The question is at which pressure the lattice parameter a of TiC (rock salt) reaches 4.2668 Å, within 0.0020 Å. I answered it with PBEsol calculations in Quantum ESPRESSO. Any run would have to use one of 0, 2.5, 5 and 7.5 GPa.

At 0 GPa, the first result is 4.2926 Å. Right now the value is too high. Since pressure usually shortens the lattice parameters, I moved to 5 GPa. The value there is 4.2669 Å. That is close enough to the target of 4.2668 Å, and I stopped there.